## Finding a suitable Debye temperature among crystals that contain strontium

Which of 13 crystals that contain strontium has a Debye temperature of 254.96 K, to within 10.00 K? We calculate the Debye temperature for one candidate at a time, using MACE-MPA-0 in MACE 0.3.16.

Before we start, here is the mean atomic mass of each candidate, which is known in advance.

```
candidate            mean atomic mass (u)
Sr3Ni2O5 (Immm)                        46
SrZrSeO2 (P4/mmm)                      58
SrRuO3 (C2/m)                          47
Sr3Zr2RuO9 (P4/mmm)                    46
BaSrCa2Sb2O (Imm2)                     81
Sr2CaTe3 (P-3m1)                      100
BaSrHfGeO6 (F-43m)                     57
Sr3Cu2O5 (Immm)                        47
SrCaO2 (Pnma)                          40
BaSrAlGa7 (Cm)                         74
Sr2TiIrS6 (I4/m)                       61
SrSc2ZrO6 (Pmc2_1)                     36
KSrTaNbO6 (F-43m)                      50
```

We can use earlier results for crystals that contain strontium here: those with a higher mean atomic mass mostly have a lower Debye temperature, so this guides the choice. The search starts with KSrTaNbO6, for which we obtain 532.82 K. We are above the target, so we go to Sr2CaTe3, whose mean atomic mass is higher at 100 u. This gives 218.76 K. We are below the target, so we go to BaSrCa2Sb2O, whose mean atomic mass is lower at 81 u. This gives 239.67 K. The last two results define a straight line that reaches the target at a mean atomic mass of about 67 u. Sr2TiIrS6, with 61 u, is the closest of the remaining crystals, and it gives 300.88 K. A linear estimate from the last two results suggests a mean atomic mass of about 76 u. Among those left, BaSrAlGa7 is nearest at 74 u. Its result is 254.64 K. This is close enough, so this crystal is our answer after five runs.